## Search among crystals of space group Cmcm that contain hydrogen for a target maximum zone-centre phonon frequency without LO shift

From 10 crystals of space group Cmcm that contain hydrogen, a crystal with a maximum zone-centre phonon frequency without LO shift of 1275 cm⁻¹, within 100 cm⁻¹, is to be found. Candidates are calculated singly with PET-OMat-S in UPET.

Each candidate is listed below together with its known mean atomic mass.

```
candidate  mean atomic mass (u)
CoHS2                     31.02
ZrGeH3                    33.38
CoHSe2                    54.47
MnHO2                     21.99
ZrSbH3                    43.20
CrHSe2                    52.74
NaHO                      13.33
TiHS2                     28.25
NiHS2                     30.96
LiH2ClO                   12.08
```

For crystals of space group Cmcm that contain hydrogen, earlier calculations indicate that the maximum zone-centre phonon frequency without LO shift is mostly lower where the mean atomic mass is higher. Candidates are selected with this in mind.

1. The first candidate is NaHO, with a maximum zone-centre phonon frequency without LO shift of 3723 cm⁻¹.
2. This is too high, so a crystal with a higher mean atomic mass is taken next: CrHSe2, with 52.74 u. It gives 930 cm⁻¹.
3. The linear estimate based on the last two results is a mean atomic mass of 47.87 u. ZrSbH3, with 43.20 u, is the closest candidate left, and 1233 cm⁻¹ is obtained.

This matches 1275 cm⁻¹ within the tolerance, so the search is concluded with this crystal.